Which of these 12 crystals of space group I-4 that contain tellurium has a band gap of 0.244 eV? We accept anything within 0.040 eV and check candidates one by one with LDA calculations in CP2K.

From earlier calculations, we already know the volume per atom of each candidate:

| candidate | volume per atom (Å³) |
|---|---|
| ZnCu2GeTe4 | 26.252 |
| ZnGa2Te4 | 29.035 |
| Ga2HgTe4 | 30.734 |
| Ga2CdTe4 | 30.768 |
| AlGaCdTe4 | 30.913 |
| Al2HgTe4 | 30.929 |
| Al2CdTe4 | 30.974 |
| YInAg2Te4 | 33.604 |
| Cu2HgSiTe4 | 27.111 |
| AlGaCu2Te4 | 26.451 |
| AlGaAg2Te4 | 29.372 |
| In2HgTe4 | 33.766 |

We can use a trend from earlier results: among crystals of space group I-4 that contain tellurium, the volume per atom and the band gap mostly rise together. So when the band gap should be larger, we pick a candidate whose volume per atom is larger.

The first candidate is AlGaAg2Te4, which gives 0.667 eV. The result exceeds the target, so a smaller volume per atom is needed. Cu2HgSiTe4 has 27.111 Å³ and gives 0.251 eV. That settles it: this is the crystal we were looking for, found after two runs.